Screening crystals that contain arsenic by minimum direct gap

The task is to find, among 8 crystals that contain arsenic, a crystal whose minimum direct gap is 0.74 eV within 0.10 eV. Each candidate is calculated in turn with HSE06, using VASP. The structures used here come from an earlier relaxation with PBEsol. Known values of the mean atomic mass for the candidates are listed here.

| candidate | structure | mean atomic mass (u) |
|---|---|---|
| Al5As4N | R3m | 44.9 |
| AsO2 | C2/c | 35.6 |
| Al3SbAs2 | I-4m2 | 58.8 |
| GaInAsP | R3m | 72.6 |
| Al5As2P3 | R3m | 37.8 |
| BaCaMg4As4 | P2/m | 57.4 |
| AlInSbAs | Pmm2 | 84.6 |
| YAsO4 | I4_1/a | 38.0 |

Guide for the search: in earlier results for crystals that contain arsenic, a higher mean atomic mass mostly came with a smaller minimum direct gap.

First comes BaCaMg4As4, whose minimum direct gap is 1.81 eV. Too high, so we move to a higher mean atomic mass. For GaInAsP, with 72.6 u, the result is 0.72 eV. Its value matches the target of 0.74 eV within the tolerance, so this is the crystal we were looking for.